The question is at which share of As replaced by P the lattice parameter a of NbAs2 (C2/m) reaches 8.910 Å, within 0.030 Å. I answered it with PBEsol calculations in VASP. The settings available are 0, 25, 50, 75 and 100 %. No other values can be run.

The first run, at 100 %, gives 8.816 Å. Too low on the first try, and that try was already at one end of the range. So the remaining candidates all lie on one side, and the next run uses 75 %, giving 8.924 Å. The result is within the tolerance around the target, which ends the search after two runs. Interpolated between the runs, the setting for exactly 8.910 Å is about 78.2 %.